Goal: a density of 8.956 g/cm³ for TiSnPb2O6 (I4/m), within 0.020 g/cm³, by adjusting the biaxial strain in the (100) plane. All runs use PET-MAD-S 1.6 in UPET. In this workflow I am limited to the settings -2, -1, 0, +1 and +2 %.

I start at 0 %, which gives 8.760 g/cm³.

At this point the result was too low. It is known that stretching a crystal usually lowers its density, so the next run used -1 % and gave 8.858 g/cm³.

From the last two runs, a linear estimate gives roughly -2.0 %. I use -2 %, as close as the settings allow, and get 8.957 g/cm³.

This result is close enough to the target of 8.956 g/cm³, and I end the search after three runs.